### CdF2 (fluorite): the biaxial strain in the (111) plane needed for a target minimum direct gap

Target: a minimum direct gap of 3.357 eV, within 0.007 eV, for CdF2 (fluorite). Setting varied: biaxial strain in the (111) plane. Method: AM05 in Elk 10.4.9. The crystal structures were relaxed beforehand with PBE. Calculations are available only at 0, +0.8, +1.6 and +2.4 %.

The first run, at 0 %, gives 3.408 eV. The opening run, at an extreme setting, gave too high a value. That leaves settings on a single side. Next is +0.8 %, with a result of 3.354 eV. This is within the tolerance, so the search ends. Exactly 3.357 eV would follow at about +0.756 %, by interpolation between the runs.